**Worked exercise: searching crystals of space group I-4 for a given band gap**

Which of 10 crystals of space group I-4 has a band gap of 2.2 eV, within 0.2 eV? The band gap is calculated with WC in GPAW, one candidate at a time. The structures were not relaxed with the same method: that step was done earlier with r2SCAN. The table below lists the candidates with their mean atomic mass, which is already known.

| candidate | mean atomic mass (u) |
|---|---|
| Zr2HfTiO8 | 44.73 |
| KGa2AuTe4 | 110.74 |
| AlGaCdS4 | 48.19 |
| Ti2SiGeO8 | 27.04 |
| Hf2SiGeO8 | 48.81 |
| AlAsO4 | 27.65 |
| Zr2SiGeO8 | 34.26 |
| MgCdSn2P4 | 62.25 |
| SrCdSn2P4 | 70.17 |
| GeSnS4 | 53.26 |

Earlier calculations on crystals of space group I-4 show that the band gap mostly decreases as the mean atomic mass increases. This rule, which we apply only to crystals of space group I-4, guides the choice. A calculation for KGa2AuTe4 comes first and yields 0.0 eV. Since the value is too low, we look for a lower mean atomic mass. SrCdSn2P4, at 70.17 u, gives 0.2 eV. The result is below the target. The next candidate should have a lower mean atomic mass, so we take Zr2HfTiO8 (44.73 u) and obtain 3.4 eV. A straight line through the last two results puts the target at a mean atomic mass of about 54.27 u. Of the remaining crystals, GeSnS4 comes nearest (53.26 u), and it gives 2.1 eV. The result fits the target of 2.2 eV, so this is the crystal we wanted. In all, the search took four runs.